For WTeSe (P6_3mc), the biaxial strain in the (0001) plane is changed until the in-plane stress is 2.79 GPa, within 0.30 GPa. All runs are done with r2SCAN+D3(BJ) in the unnamed code. Only the values -1.5, -0.75, +0.75 and +1.5 % can be sampled in the calculations.

The first run, at -1.5 %, gives -3.12 GPa. The value so far is too low. We know that more stretching needs more tensile stress. The next run therefore used +0.75 %. It gave 1.43 GPa.

The last two runs, joined by a straight line, point to about +1.42 %. At +1.5 %, the nearest available setting, the result is 2.79 GPa. The value is within the tolerance. No further runs are needed. The search took three runs.